Finding a crystal with a given mean nearest-neighbour distance among crystals that contain niobium

There are 13 crystals that contain niobium to choose from. The aim is a mean nearest-neighbour distance of 2.47 Å, within 0.03 Å. Candidates are calculated one after the other with r2SCAN in the unnamed plane-wave code. Below, the candidates appear with their known mean atomic mass.

```
candidate          mean atomic mass (u)
Sr2NbAlO6 (Fm-3m)                  39.1
ScNbMo2 (P2/m)                     82.4
YNbBe2Ge2 (P-3m1)                  57.5
ZrTi2NbN4 (P4mm)                   42.0
TaNb5N6 (P-62m)                    60.8
TaNbRu2 (P4mm)                    119.0
NbRu (Cmmm)                        97.0
Nb5WMo4 (P4/mmm)                  103.2
ZrTaNb2N4 (P-6m2)                  64.3
TiNbRuMo (F-43m)                   84.4
NbAlW (P-6m2)                     101.2
Ti3NbN4 (P4/mmm)                   36.6
NbCu (NiAs type)                   78.2
```

We draw on earlier results for crystals that contain niobium. In these, a higher mean atomic mass usually comes with a larger mean nearest-neighbour distance. The search is guided accordingly.

First, Nb5WMo4 is calculated. Its mean nearest-neighbour distance is 2.79 Å. The value is too high. A lower mean atomic mass is called for, so NbCu comes next (78.2 u). The result is 2.47 Å. This crystal meets the requirement, and the search ends.